**Picking a crystal by basal-plane phonon-limited resistivity at 300 K among crystals that contain silver**

We search 11 crystals that contain silver for a basal-plane phonon-limited resistivity at 300 K of 4.00 μΩ cm, within 1.00 μΩ cm, using r2SCAN calculations in the unnamed plane-wave code, one candidate after another. Earlier calculations give the Fermi velocity of each candidate, listed in the table below.

\begin{tabular}{lrr}
\hline
candidate & structure & mean Fermi velocity (×10⁵ m/s) \\
\hline
TiGa2Ag & P-6m2 & 3.902 \\
AgPt3 & I4/mmm & 2.882 \\
NbAlCuAg & P4mm & 6.585 \\
AgPd & WC type & 6.894 \\
TiAg & P-3m1 & 2.343 \\
Zr2Ag & I4/mmm & 4.369 \\
LiAg & WC type & 10.560 \\
AgPt & WC type & 9.195 \\
AgAu3 & P-3m1 & 13.426 \\
CuAg2 & I4/mmm & 10.944 \\
AgPt2 & I4/mmm & 3.518 \\
\hline
\end{tabular}

In earlier results for crystals that contain silver, crystals with a higher Fermi velocity mostly show a lower basal-plane phonon-limited resistivity at 300 K. That is the rule used here to select candidates. The first candidate is Zr2Ag, with a basal-plane phonon-limited resistivity at 300 K of 27.97 μΩ cm. That is too high, so the next candidate should have a higher Fermi velocity: AgPd, with 6.894 ×10⁵ m/s. It gives 3.95 μΩ cm. That is within the tolerance, so this crystal is the answer, found after two runs.